Finding the biaxial strain in the (0001) plane that gives HfSeS (P3m1) the wanted band gap

We want to know at what biaxial strain in the (0001) plane the band gap of HfSeS (P3m1) comes to 0.83 eV, give or take 0.01 eV. To find out, we run rev-vdW-DF2 in CP2K. Runs can only be done at the following settings: -0.5, 0, +0.5 and +1 %.

We start at -0.5 % and get 0.64 eV. The first run used the setting at one end of the range, and its result was too low. That leaves only the settings on one side, so the next run uses +0.5 %, which gives 0.79 eV.

Fitting a straight line to the last two points gives about +0.77 %. The closest setting we can use is +1 %, with a result of 0.83 eV. The result lies within the tolerance, which completes the search.

To keep track of what was done, the runs are summarised here in the order they were made.

| strain (%) | band gap (eV) |
|---|---|
| -0.5 | 0.64 |
| 0.5 | 0.79 |
| 1 | 0.83 |